Target: a strain normal to the plane of -0.52 % for Al2O3 (R-3c), within 0.10 %, to be reached by adjusting the biaxial strain in the (0001) plane. Runs use PET-OMAD-S in UPET 0.3.1. Calculations are available at -2, -1, +1 and +2 % and at no other settings.

First run at -1 % gives 0.55 %.
A crystal that is stretched in a plane usually gets thinner across it. With the current value too high, that points to +2 %, which gives -1.05 %.
A linear estimate from the last two runs points to about +1.0 %. The closest available setting, +1 %, gives -0.53 %.
Target reached within the tolerance after three runs, so no further runs are needed.